The question is which biaxial strain in the (0001) plane brings the minimum direct gap of Sb2S3 (R-3m) to 0.177 eV, within 0.004 eV. Runs with PBE+D3(BJ) in VASP are used to find it. Only the settings -0.75, 0, +0.75 and +1.5 % are accessible in the calculations.

Starting at −0.75 %, the calculation returns 0.232 eV. The first run was made at an extreme setting. Its result was too high. This left only the settings on one side as candidates. The next choice was +0.75 %, which gave 0.178 eV. The result meets the target of 0.177 eV within the tolerance. No further run is needed, and the search ends after two runs.